Using r2SCAN+D4 in the unnamed plane-wave code, the effective electron mass is calculated for candidates from 11 crystals that contain indium in turn until one lies within 0.02 mₑ of 0.15 mₑ. The table lists the minimum direct gap of each candidate, taken from earlier calculations.

| candidate | minimum direct gap (eV) |
|---|---|
| GaInCu2O4 (P-6m2) | 1.449 |
| InAg2BS4 (I-4) | 1.764 |
| InCuCl4 (P2/m) | 0.866 |
| ZnIn2O4 (spinel) | 1.972 |
| AlIn2AsP2 (P3m1) | 1.169 |
| MgGaInO4 (Imma) | 2.977 |
| LiMg2InS4 (I-42m) | 3.318 |
| In2SeS (R3m) | 1.028 |
| Ga3InSe4 (P2_1/m) | 1.228 |
| GaIn2As2P (Cm) | 0.643 |
| In3AsP2 (I-4m2) | 0.739 |

Earlier results for crystals that contain indium show that those with a larger minimum direct gap mostly have a larger effective electron mass. This guides the choice of the next candidate.

In3AsP2 is calculated first and gives 0.05 mₑ. Since the value is below the target, a crystal with a larger minimum direct gap is chosen next. This is Ga3InSe4 (1.228 eV), which gives 0.14 mₑ. The calculation for Ga3InSe4 gives 0.14 mₑ, which meets the target of 0.15 mₑ after two runs.